For CdS (zinc blende), the strain along [111] under uniaxial stress is sought at which the phonon-limited hole mobility at 300 K across the stress equals 24.2 cm²/(V s) within a tolerance of 0.8 cm²/(V s). The phonon-limited hole mobility at 300 K across the stress is calculated with r2SCAN using VASP. The mobility also draws on other calculations: HSE06 bands from VASP, and GGA electron–phonon couplings from Quantum ESPRESSO. Calculations are available only at -1.5, -0.75, 0, +0.75 and +1.5 %.

Initially, a run is made at 0 %. It returns 29.7 cm²/(V s). This is above the target. As a single run does not show which direction to take, a second run is made at -0.75 %. It gives 23.8 cm²/(V s). This satisfies the tolerance. The search therefore ends, having required two runs in total.